**Search for a target density among crystals of space group Cm**

Which of 12 crystals of space group Cm has a density of 12.51 g/cm³, within 0.40 g/cm³? The density is calculated for one candidate at a time with PET-OMat-S in UPET 0.3.1.

Known values of mean atomic mass for the candidates are as follows.

| candidate | mean atomic mass (u) |
|---|---|
| Ca4IBr7 | 71 |
| La2Ga3In9 | 109 |
| Y3Sc2InN6 | 46 |
| TaNbBi2 | 173 |
| Cd6Te4SeS | 108 |
| Hf5PCN3 | 98 |
| ZnBe2CdTe4 | 88 |
| Sn5C3 | 79 |
| GaIn3AsP3 | 73 |
| Ga5InN6 | 46 |
| Si4Ge2Sn3C5 | 48 |
| ScAl7N8 | 22 |

Among crystals of space group Cm, a higher mean atomic mass has mostly gone with a higher density in earlier results. The choice of candidates follows this rule.

The first candidate, Y3Sc2InN6, gives a density of 5.74 g/cm³.

Too low, so the search turns to a higher mean atomic mass, choosing La2Ga3In9 (109 u), which gives 6.89 g/cm³.

To raise the result, TaNbBi2, with a higher mean atomic mass of 173 u, is calculated next: 12.30 g/cm³.

This crystal meets the criterion, and the search concludes after three runs.